Longitudinal speed of sound across crystals that contain palladium: search for a target value

Among 10 crystals that contain palladium, we look for one whose longitudinal speed of sound equals 5.8 km/s, within 0.1 km/s, calculating one candidate after another with PET-OMat-S in UPET.

For all candidates, the mean atomic mass is available beforehand, as listed below.

```json
[
  {"candidate": "Fe2Ni4PdPt (Amm2)", "mean atomic mass (u)": 81},
  {"candidate": "AlCuPd2 (I4/mmm)", "mean atomic mass (u)": 76},
  {"candidate": "HfPdTe4 (P-3m1)", "mean atomic mass (u)": 133},
  {"candidate": "Ti4PdPt3Ge4 (P-43m)", "mean atomic mass (u)": 98},
  {"candidate": "Ta2PdO6 (P4_2/mnm)", "mean atomic mass (u)": 63},
  {"candidate": "NiPd5C2 (C2)", "mean atomic mass (u)": 77},
  {"candidate": "PdRu (P4/mmm)", "mean atomic mass (u)": 104},
  {"candidate": "FeCo3Ni3Pd (P4mm)", "mean atomic mass (u)": 64},
  {"candidate": "Co6NiPdSi8 (R3)", "mean atomic mass (u)": 46},
  {"candidate": "NiPdGe2 (P2_1/m)", "mean atomic mass (u)": 78}
]
```

Among crystals that contain palladium, a higher mean atomic mass mostly goes with a lower longitudinal speed of sound, according to earlier results. The search uses this to choose among the candidates.

The first candidate is Co6NiPdSi8, with a longitudinal speed of sound of 7.0 km/s. The result lies above the target. We move to a higher mean atomic mass and take AlCuPd2 (76 u), which yields 5.1 km/s. From a straight line through the two latest points, the target lies at a mean atomic mass of about 65 u. Among the rest, FeCo3Ni3Pd with 64 u is closest. It returns 5.6 km/s. A straight line through the last two results puts the target at a mean atomic mass of about 59 u. Of the remaining candidates, Ta2PdO6 comes nearest (63 u) and gives 5.8 km/s. That identifies the crystal in question, which ends the search after four runs.